At which biaxial strain in the (001) plane does the band gap of Ge4Se3S (Pm) reach 0.685 eV, within 0.020 eV? This question is answered by calculations with rev-vdW-DF2 in Quantum ESPRESSO 7.5. Calculations can be carried out only at the following settings: -1, -0.5, 0, +0.5 and +1 %.

The first run, at 0 %, gives 0.773 eV.

This lies above the target. A second run at -0.5 % is needed to establish the direction, and it gives 0.678 eV.

With this value the target of 0.685 eV is met within the tolerance, and the search is finished.